Target: a mean nearest-neighbour distance of 2.01 Å, within 0.03 Å, among 13 crystals of four elements. Calculations run one candidate at a time, with PBEsol in VASP.

The table gives the mean atomic mass of each candidate, known in advance.

```
candidate	structure	mean atomic mass (u)
Zn3InSe3S	P4/mmm	72
MgTiInC	P-6m2	50
Al4AsP2N	Pm	32
TiNb2WO8	Pmmm	45
MgCd3Se2S2	Cmm2	73
Hf2TiTaN4	I-4m2	80
Al4B2As5N	P3m1	43
W2MoTeO12	Pmmm	49
K4TaInCl12	R-3m	49
MgCdHgTe3	P3m1	120
Ba2VSbO6	Fm-3m	54
YAlAsP	Pmm2	55
Ca2MnZnO6	P4/mmm	30
```

The choice follows earlier results for crystals of four elements: those with a higher mean atomic mass mostly have a larger mean nearest-neighbour distance as well.

1. The search begins with Zn3InSe3S, whose mean nearest-neighbour distance is 2.65 Å.
2. The value lies above the target. A lower mean atomic mass is called for, and Ca2MnZnO6, at 30 u, gives 1.99 Å.

That matches the target of 2.01 Å within the tolerance. Search done after two runs.